Here the goal is a volume per atom of 18.381 Å³ for In3Cu4Sn (Pmm2), to within 0.010 Å³, by adjusting the strain along [001] under uniaxial stress. I did the calculations with PBE in GPAW 26.7.0. I can only run the calculations at -2.4, -1.2, 0, +1.2 and +2.4 %, so the answer has to come from one of those settings.

First I tried -2.4 %. That gives 18.217 Å³.
The current value is too low. I went to 0 % because stretching a crystal usually gives it more volume, and that run returned 18.302 Å³.
The straight line through the last two results hits the target around +2.2 %. The closest setting is +2.4 %, and that gives 18.467 Å³.
Linearly, the last two runs point to about +1.1 %. I used +1.2 %, the nearest available setting, which comes out at 18.378 Å³.
This is close enough to 18.381 Å³, so no further runs were needed.

Here are all the runs I just described, in the order I made them:

```
strain (%),volume per atom (Å³)
-2.4,18.217
0,18.302
2.4,18.467
1.2,18.378
```